Locating the strain along [001] under uniaxial stress at which ZnAl2Se4 (I-4) reaches a target band gap

We search for the strain along [001] under uniaxial stress at which the band gap of ZnAl2Se4 (I-4) reaches 2.860 eV within 0.004 eV, using r2SCAN calculations in the unnamed code. The available settings are limited to -3, -2, -1 and 0 %.

A first run at -3 % gives a value of 2.793 eV. The result at the extreme setting lies below the target, which leaves settings on a single side. Of these, -2 % is the next to run, and it returns 2.829 eV. The last two runs define a straight line that meets the target at about -1.1 %. We therefore calculate at -1 %, the nearest option, which gives 2.861 eV. This lies within the tolerance of the target, and the search ends here.